Screening crystals that contain niobium for a target density

Target: a density of 13.08 g/cm³, within 0.40 g/cm³, among 11 crystals that contain niobium. Each candidate is calculated in turn using rSCAN in VASP.

The candidates are listed below with their mean atomic mass, which is already known.

| candidate | mean atomic mass (u) |
|---|---|
| NbW2 (I4/mmm) | 154 |
| TaNbNi6 (Pmm2) | 78 |
| Ti3Nb3Al2C4 (P-3m1) | 44 |
| Hf7NbN8 (C2/m) | 91 |
| Na2NbVO6 (Fm-3m) | 29 |
| NbAl10W (P312) | 46 |
| TaNb3N4 (Pmmm) | 64 |
| ZrTi2NbSi8 (Pmm2) | 42 |
| Sr2HfNbO6 (P4/mmm) | 54 |
| TaNb2N3 (R32) | 68 |
| NbO2F (P4/mmm) | 36 |

The choice is guided by earlier results for crystals that contain niobium: where the mean atomic mass is higher, the density is mostly higher too. The search starts with Sr2HfNbO6, which gives 6.62 g/cm³. The last result is too low, so a crystal with a higher mean atomic mass comes next: Hf7NbN8, at 91 u. It gives 13.28 g/cm³. Close enough to 13.08 g/cm³, so this crystal is the one looked for.